For Fe (bcc), we searched for the biaxial strain in the (001) plane at which the strain normal to the plane equals 0.835 % to within 0.200 %, using LDA as implemented in GPAW 26.7.0. Only the settings -1.6, -0.8, +0.8 and +1.6 % are accessible in these calculations.

We started at +0.8 %, which gives -0.873 %.

At this point the value is too low. It is known that a crystal that is stretched in a plane usually gets thinner across it. Following this, we chose -0.8 %, which gives 0.936 %. That result lies within the tolerance, so the search stops after two runs.